I wanted to know at which pressure the electron mean free path at 300 K of HfC (rock salt) would come to 24.7 nm, within 0.3 nm. This was worked out with r2SCAN calculations in the unnamed code. We were able to run the calculations at 0, 4, 8 and 16 GPa and at no other settings.

At 8 GPa, the first calculation gave 28.3 nm. The value was above the target. Since one run could not show the direction, a second run was made at 16 GPa, which gave 31.4 nm.

From a straight line through the two most recent runs, the target lay at about -1.3 GPa. The next run was made at 0 GPa, the nearest available setting, and gave 24.8 nm. This was within the tolerance of the target, so the search ended.